At which biaxial strain in the (001) plane does the density of MnCoNiPt (Pmmm) come to 11.538 g/cm³, within 0.030 g/cm³? Calculations with PBE in GPAW 26.7.0 answer this. Only the settings 0, +1.5, +3 and +4.5 % can be used for the calculations.

We start at 0 %, which gives 12.038 g/cm³. With the result too high, the choice of the next setting follows from the fact that stretching a crystal usually lowers its density. Running +1.5 % gives 11.845 g/cm³. Drawing a straight line through the last two results gives about +3.9 % for the target. The closest setting that can be run is +4.5 %. It gives 11.524 g/cm³. This meets the target: at +4.5 %, the value is 11.524 g/cm³. In total, three runs were needed.